# Solution: choosing one of the crystals of space group P-6m2 by its density

Here I look among 12 crystals of space group P-6m2 for one with a density of 2.8 g/cm³ within 0.4 g/cm³, calculating each candidate in turn with PBE in the unnamed code.

I use the known mean atomic mass of the candidates, given in the following table.

| candidate | mean atomic mass (u) |
|---|---|
| WSi4 | 59.2 |
| Ir2Ru | 161.8 |
| MgCdS4 | 44.2 |
| Ba | 137.3 |
| Ag3Os | 128.5 |
| NaLiB2 | 12.9 |
| ZnGe3 | 70.8 |
| Li3H8 | 2.6 |
| Ta3N | 139.2 |
| Ni5Cu | 59.5 |
| Hf7S | 160.2 |
| Be2S | 16.7 |

Among crystals of space group P-6m2, a higher mean atomic mass has mostly gone with a higher density in earlier results, and this guides my choice. I begin with Li3H8 and get a density of 0.3 g/cm³. The result is below the target. Next I try Be2S, whose mean atomic mass is higher (16.7 u), and obtain 2.0 g/cm³. To bring the value up I need a higher mean atomic mass, so I calculate MgCdS4 (44.2 u) and find 2.6 g/cm³. With this I have found the crystal for the target of 2.8 g/cm³ after three runs.